This section determines the thickness of a film with (10-10) faces at which GaAs (wurtzite) attains an electron affinity of 3.970 eV, within 0.020 eV, using PBEsol calculations carried out in GPAW. The structures used here are those obtained from a preceding relaxation with PBE. Calculations are available at 7, 10.5, 14 and 17.5 Å and at no other settings.

The search opens with a run at 17.5 Å, which gives 4.313 eV. The first run was placed at one end of the range of settings, and its result came out too high. Only settings on one side are left to try, so the search moves to 10.5 Å, which gives 4.084 eV. Since the value moved towards the target without getting there, 7 Å, further in the same direction, is tried next and gives 3.965 eV. That is close enough to the target of 3.970 eV, so no further run is needed.

Gathered here, in the order of their execution, are all the runs described in this section.

| thickness (Å) | electron affinity (eV) |
|---|---|
| 17.5 | 4.313 |
| 10.5 | 4.084 |
| 7 | 3.965 |